**EuMg (CsCl type): strain along [001] under uniaxial stress required for a specified Fermi velocity**

Calculations with PBE in FLEUR MaX-R8.1 are used to find the strain along [001] under uniaxial stress at which EuMg (CsCl type) has a Fermi velocity of 2.58 ×10⁵ m/s, within 0.01 ×10⁵ m/s. The workflow accepts -3, -2, -1 and 0 % as settings and no others.

The first run, at 0 %, gives 2.65 ×10⁵ m/s.

With the first run at an end of the range and its value too high, only one direction is left to explore. The workflow continues with -1 %: 2.61 ×10⁵ m/s.

The last two runs define a straight line that meets the target at about -1.7 %. The nearest possible setting, -2 %, yields 2.58 ×10⁵ m/s.

This value is close enough to the target, and the search stops here.